We have 10 crystals that contain indium. We look for one with a band gap of 3.299 eV, within 0.100 eV. Each candidate is calculated separately with G0W0@PBE, using VASP. All structures were first relaxed. This was done with r2SCAN. The table lists the known mean atomic mass of each candidate.

| candidate | mean atomic mass (u) |
|---|---|
| Y2ScInN4 (P4mm) | 49.20 |
| LaSc4InN6 (C2/m) | 43.13 |
| In3AsP2 (Cm) | 80.22 |
| InTlB2O6 (R-3) | 43.68 |
| AlGaIn2O6 (Cm) | 42.23 |
| ScInO3 (R-3) | 41.55 |
| AlGaIn2N4 (Pm) | 47.80 |
| Al2Ga3InAs6 (P3m1) | 68.96 |
| YGaIn4N6 (Cm) | 58.50 |
| In2Si2O7 (C2/m) | 36.16 |

Among crystals that contain indium, a higher mean atomic mass mostly goes with a smaller band gap. This is known from earlier results, and it guides our choice.

1. For AlGaIn2N4, the first candidate, we get 1.356 eV.
2. The value is below the target. The next candidate should have a lower mean atomic mass. We take In2Si2O7, whose mean atomic mass is 36.16 u. The result is 4.999 eV.
3. A linear estimate from the last two results gives a mean atomic mass of about 41.59 u. Among the crystals left, ScInO3 is nearest, at 41.55 u. There we get 4.680 eV.
4. The value is above the target. The next candidate should have a higher mean atomic mass. We take LaSc4InN6, whose mean atomic mass is 43.13 u. The result is 1.721 eV.
5. This is too low. So we pick a crystal with a lower mean atomic mass: AlGaIn2O6, with 42.23 u. It gives 3.281 eV.

So this is the crystal we wanted. The search took five runs.